Aim: to find which of 14 crystals of space group Pmm2 has a mean nearest-neighbour distance of 2.61 Å, within 0.02 Å. The mean nearest-neighbour distance is calculated with LDA in SIESTA 5.4.2, one candidate at a time.

Below is the known mean atomic mass of every candidate.

```
candidate    mean atomic mass (u)
NbW2MoSe8                    99.0
ZrTi2TaSi8                   49.4
RhRu3                       101.5
Mg3ZnPt3Sn                  105.3
HfTiCuSb3                   109.2
AlGaSbP                      62.4
KGaSO                        39.2
Ga2In2Sb3As                 101.2
Zr2HfTiO8                    44.7
In4SbN3                      77.9
Ru5Re3                      133.0
TiNbVMoSi4                   50.0
Ni3Pd                        70.6
ZrTi2NiSi4                   44.7
```

For crystals of space group Pmm2, previous results show that the mean nearest-neighbour distance is mostly larger where the mean atomic mass is higher. The next candidate is chosen with this in mind. The calculation of Zr2HfTiO8, as first candidate, yields 2.12 Å. The result falls short of the target. The next candidate therefore has a higher mean atomic mass: HfTiCuSb3 (109.2 u), which gives 2.79 Å. The last two results, taken on a straight line, point to a mean atomic mass of about 91.9 u. The next candidate is therefore NbW2MoSe8 (99.0 u), giving 2.54 Å. Joining the two latest results by a straight line places the target near a mean atomic mass of 101.9 u. RhRu3, with 101.5 u, is the nearest remaining candidate and yields 2.62 Å. This crystal meets the target of 2.61 Å, which concludes the search after four runs.